**Finding the biaxial strain in the (001) plane at which Al2GaInSb2As2 (Pm) reaches a target density**

Which biaxial strain in the (001) plane gives Al2GaInSb2As2 (Pm) a density of 4.699 g/cm³? We accept results within 0.010 g/cm³. The calculations use SevenNet 0.13.0 with SevenNet-l3i5. The choice is limited to -2.4, -1.2, 0, +1.2 and +2.4 %. A run at a setting in between is not possible.

We start at 0 %. The result is 4.626 g/cm³. The last run gives a value that is too low. The next setting follows from the fact that stretching a crystal usually lowers its density. It is -1.2 %, and it gives 4.695 g/cm³. That is within the tolerance, so the search stops here.